### Locating the target band gap in a screen of crystals of four elements

Using revPBE in SIESTA, we calculate the band gap of 8 crystals of four elements one by one until one reaches 2.75 eV within 0.10 eV. The formation energy of each candidate is known from earlier calculations:

| candidate | structure | formation energy (eV/atom) |
|---|---|---|
| Sr2TiSnO6 | Fm-3m | −2.6567 |
| RbZr2InO6 | I-42m | −2.4567 |
| LaYAl2O6 | R32 | −3.2660 |
| Sr2HfSnN4 | C2/m | −0.8843 |
| Li2ScAlO4 | P-3m1 | −2.5396 |
| TiZn2Ni2Au | P4mm | −0.3123 |
| BaCaZr2O6 | Amm2 | −3.2138 |
| Ba2ZrRuO6 | Fm-3m | −2.4924 |

The choice is guided by earlier results for crystals of four elements: there, a higher formation energy mostly means a smaller band gap. The first candidate is RbZr2InO6, with a band gap of 1.51 eV. The result is below the target, so the next candidate has a lower formation energy. BaCaZr2O6, at −3.2138 eV/atom, gives 3.35 eV. Too high. We move to a higher formation energy and take Sr2TiSnO6 (−2.6567 eV/atom), which gives 2.73 eV. This is the crystal that was looked for, and the search ends.